The goal is to find, among 9 crystals of four elements, a crystal with an estimated Vickers hardness of 3.47 GPa. A deviation of 0.20 GPa is accepted. The estimated Vickers hardness of each candidate is computed separately with PET-OMat-S in UPET.

Earlier calculations give the bulk modulus for every candidate. The following table lists them.

| candidate | structure | bulk modulus (GPa) |
|---|---|---|
| AlGa3SbAs3 | R3m | 55.79 |
| Al2InAs2P | I-4m2 | 64.43 |
| AlInSbAs | Pmm2 | 48.98 |
| Si7Ge3SnC | Cm | 77.57 |
| Si3GeSnC3 | P3m1 | 130.17 |
| Ga2In2Sb3As | Pmm2 | 41.71 |
| GaIn5Sb5As | Cm | 38.53 |
| GaBSbAs | Pmm2 | 72.77 |
| Al5AsP3N | Imm2 | 89.88 |

Within crystals of four elements, the bulk moduli and estimated Vickers hardnesses from earlier results mostly rise together. A higher bulk modulus thus points to a higher estimated Vickers hardness. This guides which candidate is tried next.

The first candidate is GaBSbAs. Its estimated Vickers hardness comes out as 6.04 GPa.

The value is above the target. The next candidate needs a lower bulk modulus. Ga2In2Sb3As has 41.71 GPa and gives 3.41 GPa.

This crystal fulfils the target of 3.47 GPa. The search is complete.